Goal: among 11 crystals that contain nitrogen, find one whose effective hole mass is 0.69 mₑ, allowing 0.04 mₑ either way. We run PBE in SIESTA 5.4.2 for one candidate at a time. Before these calculations, all structures were relaxed with LDA. For each candidate, the minimum direct gap is already known from earlier calculations:

\begin{tabular}{lrr}
\hline
candidate & structure & minimum direct gap (eV) \\
\hline
ZrSi5N8 & Pm & 2.77 \\
Sc3AlIn2N6 & C2/m & 0.90 \\
YSc3InN5 & Cm & 1.31 \\
ScAl2InN4 & P3m1 & 1.77 \\
Sc2AlIn3N6 & C2/m & 2.69 \\
SiGeSnN4 & P2\_1/m & 2.02 \\
HfSi5N8 & Pm & 3.12 \\
Si2GeN4 & P2\_1/m & 4.05 \\
YScInN3 & C2/m & 1.02 \\
ScAl2GaN4 & P3m1 & 3.03 \\
Si5PbN8 & Pm & 1.98 \\
\hline
\end{tabular}

Among crystals that contain nitrogen, a larger minimum direct gap has mostly gone together with a larger effective hole mass in earlier results, which helps guide the choice here.

We start with ZrSi5N8, which gives 1.17 mₑ. To bring the value down, we choose a crystal with a smaller minimum direct gap, namely ScAl2InN4 (1.77 eV). The result is 0.83 mₑ. Drawing a straight line through the last two points, the target should be near a minimum direct gap of 1.36 eV. We take YSc3InN5 (1.31 eV), the nearest one left, and get 0.62 mₑ. The search ends here. From the numbers so far and the rule guiding the search, the crystal we want needs a minimum direct gap somewhere between 1.31 eV and 1.77 eV. None of the candidates still untested falls in that range, so we are stopping. The best we saw was YSc3InN5, with 0.62 mₑ.